## Biaxial strain in the (001) plane as a route to a target density in Ca3FeCu2O6 (P4/mmm)

At which biaxial strain in the (001) plane does the density of Ca3FeCu2O6 (P4/mmm) reach 4.754 g/cm³, within 0.007 g/cm³? Calculations with PBEsol in VASP answer this. Runs could be performed at 0, +0.5, +1 and +1.5 % and at no other settings.

Starting at 0 %, the value obtained is 4.767 g/cm³. Here the value was too high, and stretching a crystal usually lowers its density. The next setting chosen on that basis was +0.5 %, giving 4.731 g/cm³. Between 0 % and +0.5 %, which are neighbours among the available settings, the target of 4.754 g/cm³ is crossed, yet both results miss the tolerance. Of these, 0 % comes closest at 4.767 g/cm³. Linear interpolation places the target near +0.18 %.